Adjusting the pressure to obtain a given maximum zone-centre phonon frequency without LO shift in Ba2TaBiO6 (R-3)

To find the pressure for which the maximum zone-centre phonon frequency without LO shift of Ba2TaBiO6 (R-3) is 819 cm⁻¹ (within 3 cm⁻¹), I ran a series of PBEsol calculations in VASP. Only 0, 3, 6, 9 and 12 GPa can be used as settings.

A first run at 0 GPa results in 763 cm⁻¹. The value from the first run, taken at an end of the range, was too low. The settings left to try all lie on the same side of it. Of these, 3 GPa is next, with a result of 781 cm⁻¹. Drawing a straight line through the two most recent results puts the target at roughly 9.3 GPa. The nearest setting I can use is 9 GPa. It gives 814 cm⁻¹. That moved the result toward the target without reaching it, so the next run was further along, at 12 GPa. It yields 828 cm⁻¹. The search ends without a setting inside the tolerance. Settings 9 GPa and 12 GPa are neighbours and bracket the target of 819 cm⁻¹, yet both miss it. I report 9 GPa as the closest, giving 814 cm⁻¹, and a linear interpolation between 9 GPa and 12 GPa places the target at roughly 10.1 GPa.